## Searching among crystals that contain gallium for a prescribed maximum zone-centre phonon frequency without LO shift

Using rev-vdW-DF2 in VASP, we calculate the maximum zone-centre phonon frequency without LO shift of 13 crystals that contain gallium in sequence until one reaches 443.0 cm⁻¹ within 40.0 cm⁻¹.

Earlier calculations give the mean nearest-neighbour distance of each candidate:

<table>
<tr><th>candidate</th><th>mean nearest-neighbour distance (Å)</th></tr>
<tr><td>GaSe (C2/m)</td><td>2.4848</td></tr>
<tr><td>GaSBr (Pmmn)</td><td>2.4603</td></tr>
<tr><td>GaBN2 (Pmma)</td><td>1.5485</td></tr>
<tr><td>GaN (Fmm2)</td><td>1.8556</td></tr>
<tr><td>Ga2Cd2O5 (P-3m1)</td><td>2.1333</td></tr>
<tr><td>GaInSb2 (P3m1)</td><td>2.7261</td></tr>
<tr><td>Ga2TeSe (P6_3mc)</td><td>2.5227</td></tr>
<tr><td>GaBS2 (P-6m2)</td><td>2.0808</td></tr>
<tr><td>GaBAsN (Amm2)</td><td>1.6845</td></tr>
<tr><td>Ga2SeS (R3m)</td><td>2.4173</td></tr>
<tr><td>Ga2TeS (R3m)</td><td>2.4879</td></tr>
<tr><td>Ga4As (P-43m)</td><td>2.5154</td></tr>
<tr><td>GaP (Fmm2)</td><td>2.2593</td></tr>
</table>

Among crystals that contain gallium, previous calculations indicate that those with a larger mean nearest-neighbour distance tend to have a lower maximum zone-centre phonon frequency without LO shift. The search uses this trend.

We start with GaBN2, which gives 1273.9 cm⁻¹.

The result exceeds the target. We turn to GaP, whose mean nearest-neighbour distance is larger at 2.2593 Å, and obtain 427.5 cm⁻¹.

This crystal meets the target of 443.0 cm⁻¹ within the tolerance, so the search stops here.